### Searching among crystals that contain titanium for a given volume per atom

Here the search runs over 9 crystals that contain titanium. The aim is a volume per atom of 25.78 Å³, within 0.40 Å³, and each candidate is calculated separately with PET-OMat-S in UPET 0.3.1. What we know in advance is the mean atomic mass of each candidate, shown in the table below.

```
candidate	structure	mean atomic mass (u)
TiAl3	I4/mmm	32
TiNiW2Ge8	Pm	88
TiNb3Al2Rh6	P-3m1	83
Ti2Te3	P-31c	96
HfTi2MoO8	Pmmm	42
HfTiSi3Ge	C2	64
TiNiBi2S6	R3	72
La2ScTiO6	Pm	47
Ti2CN	C2/m	30
```

In earlier results for crystals that contain titanium, the crystals whose mean atomic mass is higher mostly have a volume per atom that is larger. This trend guides the choice.

1. For Ti2CN, the first candidate, the calculation gives a volume per atom of 9.90 Å³.
2. The result lies below the target. We therefore turn to a crystal with a higher mean atomic mass, namely TiNiW2Ge8 (88 u), and obtain 16.31 Å³.
3. To bring the value up, we move to a higher mean atomic mass and take Ti2Te3, at 96 u. The calculation gives 25.64 Å³.

At 25.64 Å³, Ti2Te3 meets the target of 25.78 Å³, so the search is complete.